**Picking out a crystal of wanted lattice parameter a from crystals of space group Aem2 that contain selenium**

Which of 12 crystals of space group Aem2 that contain selenium has a lattice parameter a of 8.1978 Å, within 0.0400 Å? We calculate the lattice parameter a one candidate at a time with PET-OMat-S in UPET. Each candidate's mean atomic mass is known beforehand and given below.

```
candidate      mean atomic mass (u)
MgCdSe2                        73.7
CdAg2SnSe4                     95.3
ZrZnCu2Se4                     74.9
Cu2ZnSnSe4                     78.4
CuAgHgGeSe4                    95.1
Zn4TeSe2S                      72.4
BeCu2SnSe4                     71.3
TiZnCu2Se2S2                   57.8
In2CuAgSe4                     89.6
GaCuSiSe4                      68.2
CdAg2SnTe2Se2                 107.5
Ag2HgGeTe3Se                  118.8
```

Guiding the search is a trend seen earlier in crystals of space group Aem2 that contain selenium, whose members with a higher mean atomic mass mostly show a larger lattice parameter a.

The first candidate is MgCdSe2, with a lattice parameter a of 8.6142 Å. The value lies above the target. Next is TiZnCu2Se2S2, whose mean atomic mass of 57.8 u is lower, and it gives 7.7145 Å. A linear estimate based on the last two results gives a mean atomic mass of about 66.3 u. Of the remaining crystals, GaCuSiSe4 is closest at 68.2 u, and its result is 8.0447 Å. A straight line through the last two results puts the target at a mean atomic mass of about 73.0 u. Of the candidates left, Zn4TeSe2S comes nearest with 72.4 u, and it gives 8.1797 Å. Here the search ends, since this is the crystal that was looked for.